## Finding the pressure that gives Ba2ZrTiO6 (P4/mmm) a chosen lattice parameter c

We vary the pressure for Ba2ZrTiO6 (P4/mmm). The goal is a lattice parameter c of 8.0092 Å, within 0.0080 Å. The calculations use PET-MAD-S 1.6 in UPET. Settings in between cannot be run. The allowed settings are 0, 2.5, 5 and 10 GPa.

We start at 0 GPa. The result is 8.1600 Å. Our value is too high. It is known that pressure usually shortens the lattice parameters. This points to 5 GPa as the next setting. With 5 GPa, the value is 8.0795 Å. The last two runs give a linear estimate of about 9.4 GPa. The nearest available setting is 10 GPa. There we get 8.0095 Å. The tolerance is met. The search took three runs in total.